Target: mean nearest-neighbour distance of 2.687 Å for ScGeSbSe4 (R3m), within 0.001 Å. Setting to vary: biaxial strain in the (0001) plane. Calculations with r2SCAN+rVV10 in VASP. We can compute at -0.8, 0, +0.8 and +1.6 % and at no other settings.

Started at −0.8 %. Result: 2.680 Å. Value too low at this point. Stretching a crystal usually moves its atoms apart, so we try +0.8 % next. The run gives 2.695 Å. A line through the last two points hits the target near −0.05 %. Closest option is 0 %. Got 2.687 Å. This is within the tolerance of the target. The search ends.